# A worked search through films that contain mercury for a given ionisation energy

Here it is shown how one of 13 films that contain mercury can be found with an ionisation energy within 0.050 eV of 5.164 eV. Each calculation is made with PBEsol in Quantum ESPRESSO and covers a single candidate.

Before the search is started, the known values of band gap for the candidates are listed, taken from earlier calculations.

```
candidate          crystal structure                   film  band gap (eV)
CdHgSeS(11-20)                   R3m                  4.2 Å           1.49
MgHg2Te2S(100)                  Imm2                  6.7 Å           0.63
CdHg2Te3(010)                   Imm2                 20.7 Å           0.31
Mg2Cd2HgS5(11-20)                R3m                  8.2 Å           1.75
Hg2AsI(11-20)                    R3m                  6.7 Å           1.58
Mg2HgTe2Se(100)                 Imm2                  4.5 Å           1.84
KHgSb(11-20)                P6_3/mmc                  9.6 Å           0.78
CdHgTeS(11-20)                     –  9 Å, S at the surface           0.54
CaHgI2F2(11-20)                 R-3m                  3.9 Å           2.75
Cd3HgTe3Se(11-20)                R3m                  9.1 Å           1.14
Cd3Hg2Te5(100)                 I-4m2                  6.9 Å           1.03
Be3HgSe2S2(11-20)                R3m                  7.3 Å           1.73
HgTe(110)                zinc blende                 11.5 Å           0.36
```

For films that contain mercury, the band gap and the ionisation energy have mostly risen together in earlier results: a larger band gap went with a higher ionisation energy. The next candidate is chosen on this basis.

1. First, Mg2Cd2HgS5(11-20) is calculated, and a value of 6.005 eV is found.
2. The value is too high. The next candidate is therefore KHgSb(11-20), whose band gap of 0.78 eV is smaller, and 3.931 eV is found for it.
3. A linear estimate from the last two results gives a band gap of about 1.36 eV for the target. Among those left, CdHgSeS(11-20) is nearest with 1.49 eV. It gives 5.595 eV.
4. A straight line through the last two results puts the target at a band gap of about 1.31 eV. Of the remaining candidates, Cd3HgTe3Se(11-20) comes nearest, with 1.14 eV, and gives 5.266 eV.
5. If a straight line is drawn through the last two results, the target is expected at a band gap of about 1.03 eV. The closest candidate left is Cd3Hg2Te5(100) (1.03 eV), for which 5.047 eV is obtained.

The search ends without a match. From the results obtained so far and the rule used to guide the search, the wanted crystal is expected to have a band gap between 1.03 eV and 1.14 eV, but none of the untried candidates falls in that range. The closest result, 5.266 eV, was obtained for Cd3HgTe3Se(11-20).